At which shear strain between [110] and [001] the Fermi velocity of NiRuGe2 (P4/mmm) comes to 4.22 ×10⁵ m/s, within 0.01 ×10⁵ m/s, is settled here by calculations with PBEsol in Quantum ESPRESSO. Only the settings 0, +1.8, +3.6 and +5.4 % were available for the runs.

Starting at 0 %, the calculation gives 4.30 ×10⁵ m/s. A value that is too high at an end of the range leaves just one direction to go. So the search moves to +3.6 %. This run gives 4.26 ×10⁵ m/s. Although the last step moved toward the target, it fell short, and +5.4 % is tried next, giving 4.22 ×10⁵ m/s. This is within the tolerance, so the search ends here.

In the table below, the runs described above appear in the order in which they were carried out.

```
strain (%)  mean Fermi velocity (×10⁵ m/s)
0                                     4.30
3.6                                   4.26
5.4                                   4.22
```